The question was at which biaxial strain in the (0001) plane the strain normal to the plane of NbVN2 (P-6) came to 0.5 %, within 0.1 %. This was answered by PBEsol calculations in the unnamed plane-wave code. Only the settings -3, -1.5, +1.5 and +3 % were available for runs.

First run at +1.5 %: −0.5 %. Result too low. Because a crystal that is stretched in a plane usually gets thinner across it, the search moved to −1.5 %, which returned 0.5 %. That met the target within the tolerance. The search was closed after two runs.